The aim was to find the strain along [001] under uniaxial stress at which the volume per atom of LaRh3B (Pm-3m) reached 15.13 Å³, within 0.01 Å³. This was done with PBEsol calculations in the unnamed code. Runs could be performed only at 0, +0.75, +1.5 and +2.25 %.

Starting at 0 %, the first result was 15.07 Å³. The result up to this point had been too low. As stretching a crystal usually gives it more volume, +0.75 % lay on the side that should correct this, and it gave 15.13 Å³. This was within the tolerance, and the search ended there.